The question here is at which biaxial strain in the (010) plane the mean nearest-neighbour distance of Sr2SnS4 (Ama2) reaches 2.553 Å, within 0.002 Å. Calculations with PBEsol in SIESTA are used to answer it. The available settings are limited to -2.4, -1.2, 0, +1.2 and +2.4 %, and no runs are possible between or beyond them.

A first run at +1.2 % gives 2.574 Å.

So far the result is too high. It is known that stretching a crystal usually moves its atoms apart, and this points to 0 % as the next setting. That run gives 2.563 Å.

From the last two runs, a linear estimate places the target near −1.1 %. The run at −1.2 %, the nearest available setting, gives 2.553 Å.

That is within the accepted range of the target, so the search finishes here.